### Mean nearest-neighbour distance of MnB2 (R-3m) as a function of share of Mn replaced by W

Aim: find the share of Mn replaced by W at which MnB2 (R-3m) has a mean nearest-neighbour distance of 1.9299 Å, within 0.0040 Å. Method: PBEsol, run in GPAW. Runs are possible only at 0, 50, 75 and 100 %.

A first run is made at 75 %. It gives 1.9012 Å.

That is too low, and one run does not show which way to go. A second run at 0 % gives 1.8543 Å.

That moved away from the target, so the search turns back to 100 %. It gives 1.9300 Å.

This is close enough, and the search ends.